The search covers 8 films with (001) faces that contain fluorine for an electron affinity of 4.242 eV ± 0.100 eV. Each candidate is calculated separately with PBE in VASP. The table lists the mean nearest-neighbour distance of every candidate, taken from earlier calculations.

<table>
<tr><th>candidate</th><th>crystal structure</th><th>film</th><th>mean nearest-neighbour distance (Å)</th></tr>
<tr><td>MgF2(001)</td><td>rutile</td><td>9.3 Å</td><td>1.9404</td></tr>
<tr><td>KF(001)</td><td>rock salt</td><td>16.3 Å</td><td>2.6959</td></tr>
<tr><td>Rb2K3F5(001)</td><td>–</td><td>14 Å, Rb at the surface</td><td>2.7077</td></tr>
<tr><td>ZnF2(001)</td><td>rutile</td><td>7.9 Å</td><td>1.9707</td></tr>
<tr><td>K3Ag2F5(001)</td><td>–</td><td>14 Å, Ag at the surface</td><td>2.5494</td></tr>
<tr><td>RbF(001)</td><td>rock salt</td><td>8.6 Å</td><td>2.8438</td></tr>
<tr><td>KNa2F3(001)</td><td>–</td><td>8 Å, Na at the surface</td><td>2.4719</td></tr>
<tr><td>CaZnF4(001)</td><td>I4_1/a</td><td>11.2 Å</td><td>2.0090</td></tr>
</table>

In earlier results for films with (001) faces that contain fluorine, the mean nearest-neighbour distance and the electron affinity mostly move in opposite directions. A candidate with a larger mean nearest-neighbour distance is therefore expected to have a smaller electron affinity.

The search starts with Rb2K3F5(001): electron affinity is 0.696 eV.

The result is below target. Next is ZnF2(001), with a smaller mean nearest-neighbour distance of 1.9707 Å, giving 4.182 eV.

With this result inside the tolerance, this crystal is the answer. The search ends.